Task: find the strain along [001] under uniaxial stress at which AlAs (zinc blende) has a uniaxial stress of 1.0 GPa, give or take 0.1 GPa. Each run uses PBEsol in GPAW. The available settings are -1.6, -0.8, +0.8 and +1.6 %. No others can be run.

The first run is at -0.8 %. It gives -0.6 GPa. The result so far is too low. Physics gives a guide here: more stretching needs more tensile stress. Following it, we choose +1.6 % and obtain 1.2 GPa. The results at -0.8 % and +1.6 % bracket the target. We try +0.8 %, which lies between them, and get 0.6 GPa. The target of 1.0 GPa lies between the results for +0.8 % and +1.6 %. These are neighbouring settings. Neither result is within the tolerance. The closest is +1.6 %, at 1.2 GPa. A straight line between the two reaches the target at about +1.33 %.